Target: a volume per atom of 27.33 Å³ ± 0.01 Å³ for AlCuTe2 (I-42d). Runs with r2SCAN in VASP vary the strain along [100] under uniaxial stress until the target is met. Runs are possible only at -1.6, -0.8, 0, +0.8 and +1.6 %.

At 0 %, the first result is 27.38 Å³. Because stretching a crystal usually gives it more volume, a value that is too high calls for a step toward -1.6 %. That run yields 27.26 Å³.

A straight line through the last two results puts the target at roughly -0.67 %. At -0.8 %, the nearest setting available, the value is 27.33 Å³. The result is close enough to the target of 27.33 Å³. The search stops here.